One of 12 crystals of space group P3m1 that contain carbon is to be identified whose density comes to 3.56 g/cm³, within 0.30 g/cm³. The candidates are calculated in turn with PBE in VASP.

The following table lists the candidates together with the mean atomic mass of each, already known.

```
candidate	mean atomic mass (u)
Si4GeC3	28
HfV2CN2	53
ZrZnSeC	62
Ta3W3C4	114
TaV2RuCN3	55
TaCr4CN4	46
TiNb3SiC3	49
WMoCO	77
Si5Ge3PbC3	50
Ti3V5C4	37
CrMoC	53
ZrSi5Ge3C3	40
```

In earlier results for crystals of space group P3m1 that contain carbon, the mean atomic mass and the density mostly rise together, a higher mean atomic mass corresponding to a higher density. This trend directs the search.

1. The search begins with ZrZnSeC. Its density is 5.13 g/cm³.
2. This is too high, so a crystal with a lower mean atomic mass is taken next: HfV2CN2, with a mean atomic mass of 53 u. It gives 8.93 g/cm³.
3. Contrary to expectation, the calculation for HfV2CN2 moves the result away from the target. The mean atomic mass is therefore not decisive by itself. The search is continued. Being above the target, the result points to a crystal with a lower mean atomic mass. For Ti3V5C4, with 37 u, the calculation gives 5.31 g/cm³.
4. A straight line through the two latest results reaches the target at a mean atomic mass near 29 u. With 28 u, Si4GeC3 is the nearest remaining candidate and gives 3.38 g/cm³.

Since this crystal matches the target of 3.56 g/cm³, the search concludes with it.